## Finding the share of As replaced by P that gives In2BAs3 (Imm2) the band gap we want

We want to find the share of As replaced by P at which In2BAs3 (Imm2) has a band gap of 0.20 eV, give or take 0.01 eV. To get there, we run PBE+D4 in CP2K 2026.2. The geometries come from an earlier relaxation with PBEsol. The runs are limited to 0, 50, 83.3 and 100 %, with nothing in between.

Starting at 100 %, we get 0.25 eV. Here the first run already used the outermost setting and landed too high. With only one side left to try, we take 50 %, and the result is 0.20 eV. This result meets the target within the tolerance, and with two runs made, we're finished.